**Screening crystals that contain boron by minimum optical phonon frequency**

The goal here is to find, among 10 crystals that contain boron, one with a minimum optical phonon frequency of 88 cm⁻¹, within 10 cm⁻¹. Candidates were calculated one after another with PET-OMat-S in UPET 0.3.1.

Earlier calculations give the following values of bulk modulus for the candidates.

\begin{tabular}{lrr}
\hline
candidate & structure & bulk modulus (GPa) \\
\hline
B4AsP3 & I-42m & 142.46 \\
AlIn2BAs4 & P3m1 & 60.75 \\
B3PN2 & I-4m2 & 255.02 \\
Al3GaB2P6 & P31m & 96.41 \\
Al3BP2N2 & Pm & 134.30 \\
Al2GaBN4 & I-4 & 215.79 \\
YAg2B2C & I4/mmm & 128.62 \\
Mn2InB2 & Cmmm & 153.72 \\
Fe7CoB4 & Cmm2 & 235.16 \\
GaBSbAs & Pmm2 & 72.77 \\
\hline
\end{tabular}

Among crystals that contain boron, a higher bulk modulus has mostly gone with a higher minimum optical phonon frequency in earlier results, and the search uses this. Starting with Al3GaB2P6, the calculated minimum optical phonon frequency is 111 cm⁻¹. Since the value is too high, the next candidate should have a lower bulk modulus. That is GaBSbAs, at 72.77 GPa, and it yields 87 cm⁻¹. This crystal meets the target of 88 cm⁻¹ and is the one we wanted. The search took two runs.